### Electron affinity of SnSiO4 (Pmn2_1) tuned by thickness of a film with (100) faces

The question was at which thickness of a film with (100) faces the electron affinity of SnSiO4 (Pmn2_1) came to 5.738 eV, within 0.010 eV. This was answered by PBE+D3(BJ) calculations in SIESTA. Geometry: relaxed with r2SCAN prior to the calculations recorded here. Only the settings 4.4, 5.9, 7.4 and 8.9 Å were available for runs.

First run at 5.9 Å: 5.932 eV. Too high. With only one point the direction was not known, so a second run followed at 4.4 Å, giving 6.625 eV. Since the last step had gone the wrong way, a run on the other side, at 8.9 Å, was made next. It gave 5.711 eV. The results at 5.9 Å and 8.9 Å lay on either side of the target. A run at 7.4 Å, between the two, gave 5.737 eV. That met the target within the tolerance. The search was closed after four runs.